At which biaxial strain in the (0001) plane does the density of Mg2ZnO3 (P-3m1) come to 4.547 g/cm³? The tolerance is 0.010 g/cm³. To answer this, I ran PBE+D3(BJ) calculations in SIESTA 5.4.2. Runs are possible only at the following settings: 0, +1, +2 and +3 %.

The search begins at +3 %. Here the result is 4.485 g/cm³. So far the result is too low. Since stretching a crystal usually lowers its density, the next setting should be +1 %. The run with +1 % gives 4.617 g/cm³.

A straight line through the last two runs reaches the target at about +2.1 %. The nearest available setting is +2 %. It gives 4.549 g/cm³. The target is met at +2 %. The value there is 4.549 g/cm³. The whole search used three runs.